## Finding the biaxial strain in the (001) plane that gives Sr3HfRuO7 (I4mm) the wanted mean nearest-neighbour distance

Goal: find the biaxial strain in the (001) plane that brings the mean nearest-neighbour distance of Sr3HfRuO7 (I4mm) to 2.1629 Å, give or take 0.0004 Å. Method: PBE, code: VASP 6.6.1. The setup allows runs at -0.8, 0, +0.8 and +1.6 % and at nothing in between.

A first calculation at −0.8 % yields 2.1572 Å. The current result is too low. It helps to recall that stretching a crystal usually moves its atoms apart. Following that, we moved to 0 %, with a result of 2.1601 Å. A linear estimate from the last two runs points to about +0.77 %. We run at the closest available setting, +0.8 %, and get 2.1627 Å. This is within the tolerance, and the search is complete after three runs.